The task is to find which of 13 crystals that contain titanium reaches an elastic constant C44 of 46.2 GPa ±4.0 GPa. Candidates are run one by one with PBEsol in the unnamed plane-wave code.

Previous calculations provide the mean nearest-neighbour distance for each candidate, listed below.

| candidate | structure | mean nearest-neighbour distance (Å) |
|---|---|---|
| TiCu2 | P6/mmm | 2.452 |
| TiFePb2O6 | P4/mmm | 2.065 |
| TiWC | I-4m2 | 2.041 |
| TiTaAg2 | P-6m2 | 2.816 |
| Ti3TaC4 | Pm-3m | 2.168 |
| TiRuMo2N4 | P3m1 | 2.099 |
| Ti2Sb2O7 | Fd-3m | 2.025 |
| Ti2N | P-31m | 2.069 |
| Ti3NbAl2N2 | P3m1 | 2.260 |
| TiTaGe2 | P4mm | 2.643 |
| TiTa4Mo5 | P4/mmm | 2.753 |
| TiNiGe | P-62m | 2.448 |
| Ti3W5 | Im-3m | 2.720 |

Among crystals that contain titanium, those with a larger mean nearest-neighbour distance have mostly had a lower elastic constant C44 in earlier results. That guides which candidate to try. Ti3TaC4 goes first and gives an elastic constant C44 of 190.0 GPa. Too high. A larger mean nearest-neighbour distance should help, so TiTaAg2 (2.816 Å) comes next and yields 42.1 GPa. By a linear estimate the target needs a mean nearest-neighbour distance of about 2.798 Å. I ran TiTa4Mo5 (2.753 Å), the nearest remaining, and got 44.7 GPa. That is the one, so no further candidates need to be checked.